**Finding the share of Y replaced by Hf at which YB2 (P6/mmm) reaches a target Debye temperature**

Which share of Y replaced by Hf gives YB2 (P6/mmm) a Debye temperature of 796.9 K, to within 4.0 K? This is determined by calculations with PBEsol in VASP 6.6.1. Only the settings 0, 33.3, 66.7 and 100 % are available for runs.

Run 1, at 66.7 %: 746.3 K. The value is too low, and a single point gives no direction. A second run at 100 % gives 722.0 K. The last step went in the wrong direction, so the next run is at 0 %, on the other side. It gives 797.9 K. That meets the target of 796.9 K. Search complete. For exactly 796.9 K, interpolation between the runs gives about 1.3 %.